Step by step: reaching a chosen lattice parameter c in Hf3Co2Si3 (Cmcm) by changing the share of Co replaced by Ni

We want to find the share of Co replaced by Ni at which Hf3Co2Si3 (Cmcm) has a lattice parameter c of 12.836 Å, allowing 0.008 Å either way. Each run is a calculation with SevenNet-l3i5 in SevenNet 0.13.0. Runs are available at 0, 25, 50, 75 and 100 % and at no other settings.

Our starting point is 25 %, which gives 12.802 Å.

Since the value is too low and one run gives no direction, we probe at 0 %. This gives 12.775 Å.

A straight line through the last two runs reaches the target at about 56 %. The nearest available setting is 50 %, which gives 12.834 Å.

This lies within the tolerance, so we are done.